The aim is to find the strain along [110] under uniaxial stress at which the volume per atom of SrTiO3 (cubic perovskite) reaches 12.19 Å³, within 0.01 Å³. This is determined from rigid-ion Morse calculations in LAMMPS. The available settings are limited to -2, -1, 0, +1 and +2 %.

A first run at 0 % yields 12.07 Å³. The last result is too low. Given that stretching a crystal usually gives it more volume, the search moves to +2 %. This setting yields 12.20 Å³. This meets the target within the tolerance. The search ends after two runs. The exact target of 12.19 Å³ lies at about +1.85 % when interpolated between the runs.